The goal is a crystal with a volume per atom of 12.76 Å³, within 0.40 Å³. The candidates are 12 crystals of three elements. We compute them one after another with PBE+U in VASP 6.6.1. The following table gives the known mean atomic mass for all candidates.

```
candidate  structure  mean atomic mass (u)
EuRh6Ge4       P-6m2                    96
Cs3Co2F7        Fmmm                    54
Sr4GdGa9        R-3m                    81
Eu2Ag7Rh3       P2/m                   114
Eu2Rh5B4        Fmmm                    78
Ni3PF12        Im-3m                    27
EuMn4Al8      I4/mmm                    45
Sr4Ni3F14      P-62m                    38
LiEuIr          Pnma                   117
NaCoF4          Pbcn                    26
Gd3Mn2C6      P6_3/m                    59
EuHgSe2       Pmc2_1                   128
```

Earlier results for crystals of three elements show that a higher mean atomic mass mostly goes with a larger volume per atom. This trend guides the choice of candidates.

1. The search begins with Sr4Ni3F14. Its volume per atom is 13.86 Å³.
2. Since the value is above the target, we try Ni3PF12, with a lower mean atomic mass of 27 u. This gives 13.87 Å³.
3. The result for Ni3PF12 moved away from the target, against the rule of thumb. The mean atomic mass is therefore not the only factor. The search continues. Since the value is above the target, we try NaCoF4, with a lower mean atomic mass of 26 u. This gives 12.99 Å³.

The target, 12.76 Å³, is thus met by this crystal. In total the search took three runs.